For TiO2 (Pnma), we look for the thickness of a film with (001) faces giving a mean nearest-neighbour distance of 1.828 Å, accepting results within 0.001 Å. The calculations use PET-MAD-S 1.6 in UPET. Calculations can be carried out only at 4.5, 9, 13.5 and 18.1 Å, so any answer is restricted to these settings.

The first run, at 13.5 Å, gives 1.825 Å.

The value is below the target. With only one point, the direction is not yet known, so the next run is at 9 Å, giving 1.828 Å. That is within the tolerance of the target value, and no further runs are needed.